Selection of films that contain aluminium by electron affinity

The task is to identify which of 12 films that contain aluminium has an electron affinity of 3.2 eV, within 0.1 eV. The electron affinity is calculated for one candidate at a time with r2SCAN in GPAW. For each candidate, the band gap is already known from previous calculations and is listed below.

| candidate | crystal structure | film | band gap (eV) |
|---|---|---|---|
| AlGa2As3(010) | Cmc2_1 | 3.5 Å | 2.5 |
| Al2SbAs(11-20) | R3m | 6.3 Å | 0.4 |
| GaAlSb2(010) | Pmc2_1 | 15.0 Å | 0.9 |
| ScAlN2(010) | Cm | 10.1 Å | 2.9 |
| Al5AsP4(100) | Imm2 | 5.8 Å | 0.7 |
| AlGa4As5(100) | Imm2 | 4.0 Å | 2.0 |
| Al2Ge2O7(001) | C2/c | 9.1 Å | 4.2 |
| Al2CO(11-20) | P-6m2 | 5.2 Å | 2.2 |
| AlGa2Sb3(100) | I-4m2 | 4.4 Å | 1.3 |
| Al2InSbAs2(100) | Imm2 | 4.2 Å | 1.8 |
| Al2O3(100) | C2/m | 11.6 Å | 5.3 |
| Al2InN3(110) | Cmc2_1 | 14.7 Å | 2.1 |

Earlier results for films that contain aluminium show that those with a larger band gap mostly have a smaller electron affinity. This guides the choice of the next candidate.

1. The search begins with Al2InN3(110). Its electron affinity is calculated as 3.4 eV.
2. To lower the result, the next crystal has a larger band gap: AlGa2As3(010), at 2.5 eV. Its calculation gives 3.2 eV.

This is the crystal that was sought, and the search ends.